Task: among 9 films with (110) faces that contain bismuth, find one with an electron affinity of 3.943 eV ± 0.060 eV. Candidates are calculated one by one with PBEsol in GPAW 26.7.0. For reference, the mean nearest-neighbour distance of each candidate, known from previous calculations, is tabulated here.

```
candidate	crystal structure	film	mean nearest-neighbour distance (Å)
TaBiO4(110)	I4_1/amd	7.9 Å	1.9327
CsNa2Bi(110)	Heusler	5.7 Å	3.2764
NbBiTe4(110)	Imma	5.7 Å	2.7012
Na3Bi(110)	Fm-3m	5.4 Å	3.1355
KBiS2(110)	P4/mmm	17.8 Å	2.7378
GaBi(110)	zinc blende	8.9 Å	2.7300
InBi(110)	zinc blende	9.5 Å	2.8940
Ca2AuBi(110)	Heusler	5.3 Å	3.0279
Ga2BiSb(110)	–	9 Å, Sb at the surface	2.6816
```

The selection was guided by earlier results for films with (110) faces that contain bismuth, according to which those with a larger mean nearest-neighbour distance mostly have a smaller electron affinity.

Ca2AuBi(110) is calculated first: 3.144 eV. Too low. Next is Ga2BiSb(110), whose mean nearest-neighbour distance is smaller (2.6816 Å). Result: 4.155 eV. Linear estimate: mean nearest-neighbour distance about 2.7542 Å. The closest remaining candidate is KBiS2(110), at 2.7378 Å. Result: 4.199 eV. KBiS2(110) does not follow the rule of thumb: its result moved away from the target. Factors besides the mean nearest-neighbour distance matter. Search continued. To bring the value down, InBi(110) is calculated (mean nearest-neighbour distance 2.8940 Å, larger): 3.947 eV. The crystal sought is therefore this one. No further candidates were examined.